Tuning the lattice parameter a of FeCoNi (P3m1) by share of Fe replaced by Pd

Calculations with PBEsol in VASP 6.6.1 are used to find the share of Fe replaced by Pd that gives FeCoNi (P3m1) a lattice parameter a of 2.51 Å, with a tolerance of 0.01 Å. Runs are available at 0, 33.3, 66.7 and 100 % and at no intermediate or further settings.

A first run at 0 % results in 2.46 Å. The first run used a setting at one end of the available range, and the result was too low. Only settings on one side are therefore left, and 33.3 % was run next. It gave 2.51 Å. This meets the target within the tolerance. The search stops here, with two runs made in total.